We searched 14 crystals that contain titanium for one with a density of states near the Fermi level of 0.48 states/eV per atom, within 0.04 states/eV per atom. Each candidate was calculated in turn with LDA in Elk. The crystal structures had been relaxed beforehand with r2SCAN. The mean atomic mass of each candidate is known and given in the table.

<table>
<tr><th>candidate</th><th>structure</th><th>mean atomic mass (u)</th></tr>
<tr><td>TiTaCu2Ag</td><td>I4mm</td><td>92.8</td></tr>
<tr><td>Ti4VN5</td><td>R-3m</td><td>31.2</td></tr>
<tr><td>TiMo7</td><td>Cmmm</td><td>89.9</td></tr>
<tr><td>TiSb</td><td>P6_3/mmc</td><td>84.8</td></tr>
<tr><td>TiN</td><td>NiAs type</td><td>30.9</td></tr>
<tr><td>TiNi</td><td>CsCl type</td><td>53.3</td></tr>
<tr><td>TiAl3</td><td>Cmmm</td><td>32.2</td></tr>
<tr><td>TiTaCu2</td><td>P-6m2</td><td>89.0</td></tr>
<tr><td>TiAl</td><td>P4/nmm</td><td>37.4</td></tr>
<tr><td>TiRuCN</td><td>R3m</td><td>43.7</td></tr>
<tr><td>Ti3WSi2Ge2</td><td>Pm</td><td>66.1</td></tr>
<tr><td>TiPt</td><td>CsCl type</td><td>121.5</td></tr>
<tr><td>ZrTiN2</td><td>P4/mmm</td><td>41.8</td></tr>
<tr><td>TiSb</td><td>NiAs type</td><td>84.8</td></tr>
</table>

For crystals that contain titanium, earlier results show that the density of states near the Fermi level is mostly higher where the mean atomic mass is higher. The search made use of this.

1. The first calculation, for TiSb (NiAs type), gives 0.93 states/eV per atom.
2. The value is too high. The next candidate, TiRuCN, has a lower mean atomic mass of 43.7 u and gives 0.64 states/eV per atom.
3. To lower the result, we chose TiN, whose mean atomic mass is lower (30.9 u). This gives 0.45 states/eV per atom.

This crystal meets the target of 0.48 states/eV per atom, and the search ends.